The question addressed was at what biaxial strain in the (010) plane the minimum direct gap of Ge2Bi2Te5 (Cm) would be 0.45 eV, with a tolerance of 0.01 eV. It was answered by a series of PBE calculations in VASP. Only the settings 0, +1, +2 and +3 % were accessible to the calculations.

The first run, at 0 %, gave 0.37 eV. Since the first run already lay at an end of the range and fell below the target, the remaining choices lay on a single side. The search moved to +1 %, where the result was 0.38 eV. The direction of the last step was correct, but the target had not yet been reached. A run at +2 % gave 0.45 eV. The value was within the tolerance, so the search concluded after three runs.